**Finding a crystal with a given formation energy among crystals that contain gallium**

The search covers 12 crystals that contain gallium, with the goal of a formation energy of −0.64 eV/atom within 0.06 eV/atom. One candidate at a time is calculated with PBEsol, run in SIESTA. Earlier calculations provide the volume per atom for every candidate. These values are collected in the following table.

```
candidate,structure,volume per atom (Å³)
ScGaN2,P4/mmm,10.528
ScAl4GaN6,P3m1,11.286
Ga2In2AsN3,Pm,18.100
AlGa3Sb2N2,Cmm2,18.735
Nb2GaInO8,P2,11.445
Li2GaPTe,P4/mmm,19.983
Ga5InAs5P,P1,23.566
Ga5As3P2,R3m,22.012
AlGaSbAs,P3m1,26.119
AlGa5PN5,Cm,12.671
AlGaAg2O4,R-3m,11.585
Al4GaP5,Cm,20.711
```

The search is guided by a trend seen in earlier results for crystals that contain gallium, where a larger volume per atom mostly comes with a higher formation energy.

The first calculation, for AlGa3Sb2N2, yields a formation energy of −0.12 eV/atom. Since the last result is too high, Ga2In2AsN3 is chosen next for its smaller volume per atom of 18.100 Å³. The calculation gives −0.05 eV/atom. The calculation for Ga2In2AsN3 did not follow the rule of thumb, as its result lies further from the target. The volume per atom is thus only a rough guide, and the search proceeds. To bring the value down toward the target, we move to a smaller volume per atom with AlGa5PN5, whose volume per atom is 12.671 Å³. Its result is −0.67 eV/atom. This is the crystal the search was looking for, so no further candidates need to be checked.